**Finding the biaxial strain in the (110) plane that gives SrTiO3 (cubic perovskite) the mean nearest-neighbour distance we want**

We now use LAMMPS and rigid-ion Morse to find out at what biaxial strain in the (110) plane the mean nearest-neighbour distance of SrTiO3 (cubic perovskite) comes to 2.117 Å, allowing a tolerance of 0.004 Å. We are limited to a fixed set of settings here, namely -3.6, -2.4, -1.2 and 0 %, so no other values can be chosen.

The first run, at 0 %, gives 2.124 Å. With the value currently too high, we can use the fact that stretching a crystal usually moves its atoms apart. This points us to -2.4 %, which gives 2.089 Å. Since the target falls between the values at -2.4 % and 0 %, the next run is at -1.2 %, in between. This gives 2.106 Å. The search stops here without a setting that works. For -1.2 % and 0 %, which sit side by side among the available settings, the results lie either side of 2.117 Å but both fall outside the tolerance. The better of the two is 0 %, at 2.124 Å. A straight line between them crosses the target at about -0.5 %.